The task is to find the share of K replaced by Rb at which KNbO3 (R3m) has a band gap of 4.01 eV, within 0.02 eV. The calculations use HSE06 in the unnamed plane-wave code. Results can be obtained at 0, 33.3, 66.7 and 100 % only.

A first calculation at 100 % yields 4.24 eV.

At the extreme setting of the first run, the value is too high. This leaves settings on one side only. The search moves to 33.3 %. It gives 4.02 eV. This lies within the tolerance. The search ends after two runs.